# Density among crystals that contain sulfur

The candidates are 9 crystals that contain sulfur. The goal is a density of 4.443 g/cm³, within 0.070 g/cm³. We calculate the density of one candidate after another, with optB88-vdW in CP2K 2026.2. Known values of the mean atomic mass for all candidates:

| candidate | structure | mean atomic mass (u) |
|---|---|---|
| NaInS2 | R-3m | 50.48 |
| TaSnS4 | P-6m2 | 71.32 |
| WMoS4 | P-6m2 | 68.01 |
| GaInTeS | Fmmm | 86.05 |
| MoSnS4 | Cm | 57.15 |
| PtSn3Se3S5 | Pm | 79.04 |
| Ge5Te2SeS2 | I4mm | 76.14 |
| TaWSeS3 | P3m1 | 89.99 |
| SbS | P-3m1 | 76.91 |

We choose by mean atomic mass. For crystals that contain sulfur, a higher mean atomic mass has mostly gone with a higher density.

The first candidate is Ge5Te2SeS2. Its density comes out as 4.960 g/cm³.

Too high. Next is TaSnS4, whose mean atomic mass is lower (71.32 u). The result is 5.552 g/cm³.

TaSnS4 went the wrong way, against the rule of thumb. The mean atomic mass alone does not decide the result. We continue. To bring the value down, we move to NaInS2, whose mean atomic mass of 50.48 u is lower. Its result is 3.887 g/cm³.

Draw a straight line through the last two results. It meets the target at a mean atomic mass of about 57.44 u. So we try MoSnS4, whose mean atomic mass is 57.15 u. It gives 4.421 g/cm³.

This crystal fits. The search stops here.